At what strain along [110] under uniaxial stress does the transverse strain of NaBr (rock salt) reach -0.278 %, within 0.050 %? We answer this with r2SCAN calculations in GPAW 26.7.0. Runs are limited to -2, -1, +1 and +2 %, and no intermediate settings are available.

At +2 %, the starting point, the result is -0.533 %.

Physically, a crystal that is stretched in one direction usually shrinks across it. As the value so far is too low, the next run was made with +1 %, which yields -0.271 %.

With this, the target of -0.278 % is met within the tolerance, and the search stops here.

Between the runs, the value -0.278 % itself would correspond to roughly +1.03 %.